## Screening crystals that contain selenium for a target Young's modulus

Calculations with r2SCAN+D3(BJ)-ATM in the unnamed plane-wave code, one candidate at a time, look for a Young's modulus of 53 GPa within 2 GPa among 10 crystals that contain selenium.

Each candidate's mean nearest-neighbour distance is already known from earlier calculations:

<table>
<tr><th>candidate</th><th>structure</th><th>mean nearest-neighbour distance (Å)</th></tr>
<tr><td>InSe</td><td>P6_3/mmc</td><td>2.645</td></tr>
<tr><td>RuSe2</td><td>P6_3/mmc</td><td>2.488</td></tr>
<tr><td>MgZnSeS</td><td>P3m1</td><td>2.387</td></tr>
<tr><td>BaLi2GeSe4</td><td>I-42m</td><td>2.542</td></tr>
<tr><td>InSe</td><td>P-6m2</td><td>2.645</td></tr>
<tr><td>InSe</td><td>rock salt</td><td>2.917</td></tr>
<tr><td>MoSeS</td><td>P-6m2</td><td>2.465</td></tr>
<tr><td>WMoSe2S2</td><td>P-6m2</td><td>2.466</td></tr>
<tr><td>In2SeS</td><td>Pmn2_1</td><td>2.566</td></tr>
<tr><td>MgCdSeS</td><td>P3m1</td><td>2.522</td></tr>
</table>

In earlier results for crystals that contain selenium, mean nearest-neighbour distances and Young's moduli mostly move in opposite directions: a larger mean nearest-neighbour distance usually means a lower Young's modulus. This guides the choice. Candidate 1 is WMoSe2S2, with a Young's modulus of 90 GPa. The value is above the target, so the next candidate has a larger mean nearest-neighbour distance. This is InSe (P6_3/mmc) (2.645 Å), which gives 36 GPa. Linear estimate: mean nearest-neighbour distance of about 2.589 Å. Closest remaining candidate In2SeS (2.566 Å) gives 49 GPa. Linear estimate for mean nearest-neighbour distance: about 2.542 Å. Next BaLi2GeSe4, the nearest remaining at 2.542 Å: 51 GPa. Close enough to 53 GPa, so this is the crystal sought.